Screening crystals of space group Pnna by formation energy

Target: a formation energy of -3.136 eV/atom, within 0.060 eV/atom. Candidates: 8 crystals of space group Pnna. Method: PBE+U in VASP 6.6.1, one calculation per candidate. Each candidate's volume per atom is available from earlier work, summarised here:

| candidate | volume per atom (Å³) |
|---|---|
| CrAg2O3 | 12.6 |
| VCuAgO3 | 11.5 |
| SrGdBi3 | 33.8 |
| CrCuAgO3 | 11.6 |
| ZrVO4 | 10.7 |
| MnCuAgO3 | 12.1 |
| SrEuSn3 | 34.8 |
| EuZnCl4 | 26.9 |

In earlier results for crystals of space group Pnna, a higher formation energy mostly came with a larger volume per atom, so the volume per atom serves as a guide.

First up is SrEuSn3, which gives -0.493 eV/atom. That is too high, so a crystal with a smaller volume per atom is next: ZrVO4, whose volume per atom is 10.7 Å³. It gives -3.168 eV/atom. That is a match, which ends the search after two runs.